### Search over biaxial strain in the (001) plane for a wanted volume per atom of Ba2TiSnO6 (P4/mmm)

Sought: the biaxial strain in the (001) plane at which Ba2TiSnO6 (P4/mmm) has a volume per atom of 13.84 Å³, within 0.02 Å³. Calculations with PET-OMat-S in UPET. Only the settings -1, -0.5, 0, +0.5 and +1 % are available for runs.

At 0 %: 13.91 Å³.

-0.5 % comes next, because the value is too high and stretching a crystal usually gives it more volume. It yields 13.83 Å³. That matches 13.84 Å³ within tolerance, and the search stops here, after two runs.